The effective hole mass of MgIn4HgS8 (F-43m) depends on the biaxial strain in the (110) plane. We look for the biaxial strain in the (110) plane at which it equals 0.94 mₑ, within 0.01 mₑ. All runs use PBEsol in the unnamed plane-wave code. The calculations are limited to the settings 0, +1.5, +3 and +4.5 %.

A first calculation at 0 % yields 1.14 mₑ. The first setting lies at the end of the range. Its value is too high. So the search continues on the one side that is left, with +1.5 %. This gives 1.02 mₑ. From the last two points, a straight line predicts the target at roughly +2.5 %. We choose +3 %, which is closest. The result is 0.94 mₑ. This is within the tolerance. The search ends here.

The next table summarizes the runs described so far. They are listed in the order in which they were carried out.

```
strain (%)  hole mass (mₑ)
0                     1.14
1.5                   1.02
3                     0.94
```